**Target minimum direct gap of GaN (wurtzite): scan over biaxial strain in the (11-20) plane**

This search looked for the biaxial strain in the (11-20) plane at which GaN (wurtzite) had a minimum direct gap of 3.317 eV, within 0.040 eV. All runs used HSE06@PBE in GPAW. Before these calculations, the structures were relaxed with PBEsol. The available settings were -1.5, 0, +1.5 and +3 %, and no runs were made at other values.

Starting at 0 %, the calculation returned 3.198 eV.

The value was below the target. Since a single run gave no direction, we tried +1.5 % next, which gave 2.907 eV.

The last step went the wrong way, so the next run was made on the other side, at −1.5 %. It gave 3.329 eV.

The value fell within the tolerance around the target of 3.317 eV, which ended the search.